This search uses WC in SIESTA 5.4.2 to calculate the effective hole mass of 15 crystals of four elements, one at a time, until one comes to 1.2 mₑ within 0.1 mₑ. The geometries come from an earlier relaxation with PBE. From previous calculations, the band gap of every candidate is known. The table lists them.

\begin{tabular}{lrr}
\hline
candidate & structure & band gap (eV) \\
\hline
MgZn2CdO4 & P3m1 & 0.49 \\
SrLi2Nb2O7 & I4/mmm & 1.44 \\
Na6AgAuO4 & Cmmm & 1.71 \\
Ba2TaGaO6 & P4/mmm & 1.12 \\
CrAl3Cd2S8 & R-3m & 1.32 \\
Hf2SiGeO8 & I-4 & 4.25 \\
ScAl2GaO6 & R3 & 4.33 \\
Mg2ZnCdO4 & P4mm & 0.45 \\
Bi4PClO4 & C2/m & 0.34 \\
TaNbV2O10 & Pm & 1.44 \\
ZrSi2GeO8 & I-4m2 & 1.03 \\
LuScGa2O6 & P-3m1 & 2.31 \\
MgCd4TeS4 & I-4m2 & 0.59 \\
NaLiAl2O4 & Pc & 3.96 \\
Ba2VGaO6 & Pmm2 & 0.98 \\
\hline
\end{tabular}

For crystals of four elements, earlier data suggest the band gap and the effective hole mass mostly rise together: a larger band gap usually means a larger effective hole mass. This steers the search. First up is ScAl2GaO6, which gives 1.7 mₑ. Above target. Next is NaLiAl2O4, chosen for its smaller band gap (3.96 eV), and it gives 2.9 mₑ. Contrary to the rule of thumb, NaLiAl2O4 moved the result away from the target. Other factors besides band gap are at work, so the search continues. Because the value exceeds the target, Na6AgAuO4 is tried next, since its band gap of 1.71 eV is smaller. It returns 4.0 mₑ. Against the rule of thumb, Na6AgAuO4 took the result further from the target. Clearly band gap is not the whole story, and we continue. Being too high, the result led to the choice of Bi4PClO4, a crystal with a smaller band gap of 0.34 eV, which yielded 0.5 mₑ. Using a linear estimate, a band gap of about 0.61 eV should hit the target. The best match left is MgCd4TeS4, with 0.59 eV, and its result is 0.6 mₑ. The result is below the target. Moving to a larger band gap, we try CrAl3Cd2S8 (1.32 eV), which gives 1.2 mₑ. This crystal meets the target, so the search is done.